The aim here is a volume per atom of 18.300 Å³ for SnSiO4 (Pc), accurate to 0.060 Å³, and the setting to vary is the biaxial strain in the (001) plane. All runs use PET-OMAD-S in UPET. The calculations are limited to a fixed set of settings, namely 0, +1.5, +3 and +4.5 %, and no values in between are available.

A first run at 0 % yields 17.230 Å³.

The value so far is too low. Since stretching a crystal usually gives it more volume, the next setting should lie on the side this indicates, and so we take +1.5 %, which gives 17.608 Å³.

Treating the last two runs as lying on a straight line, the target falls at about +4.2 %. At +4.5 %, the nearest available setting, we find 18.338 Å³.

The value at +4.5 %, 18.338 Å³, meets the target of 18.300 Å³, so we stop after three runs.